For MgZnO2 (P-4m2), the pressure is to be found at which the minimum direct gap equals 1.969 eV to within 0.020 eV. The question is answered by calculations with PBEsol, using Quantum ESPRESSO. No settings other than 0, 5, 10 and 15 GPa were considered in the calculations.

A first run is made at 5 GPa. It gives 2.021 eV.

As the value is too high and a single run gives no direction, a further run at 0 GPa is required. It gives 1.913 eV.

Although 1.969 eV is bracketed by the results for 0 GPa and 5 GPa, which are neighbouring settings, neither result is close enough to it. No finer setting is available. The best result is 2.021 eV, for 5 GPa, and linear interpolation puts the target at about 2.6 GPa.